The question here concerns HfTi3O8 (Cmmm): for what strain along [010] under uniaxial stress is its transverse strain equal to −0.143 %, within 0.020 %? I address it with PET-OMat-S, as implemented in UPET. Calculations are available only at the following settings: -1.5, -0.75, +0.75 and +1.5 %.

A first calculation at +0.75 % yields −0.075 %.

The search has so far produced a value that is too high. As a crystal that is stretched in one direction usually shrinks across it, the setting to try next is +1.5 %. Its result is −0.144 %.

The result falls within the tolerance, and two runs were enough to reach it.

If I interpolate between the runs, the value −0.143 % itself corresponds to about +1.489 %.